**Finding the strain along [111] under uniaxial stress that gives AlFeNiRu (F-43m) a target volume per atom**

At which strain along [111] under uniaxial stress does the volume per atom of AlFeNiRu (F-43m) come to 12.60 Å³, within 0.01 Å³? To answer this, PBE calculations are run in VASP at several settings. The set of settings for which runs can be carried out is fixed to -1.6, -0.8, 0, +0.8 and +1.6 %.

A first run is made at 0 %. It gives 12.71 Å³.

The current result is too high. Since stretching a crystal usually gives it more volume, the next setting is chosen on the side that corrects this, which is -1.6 %. It gives 12.60 Å³. The search is complete after two runs, because this value is within the tolerance.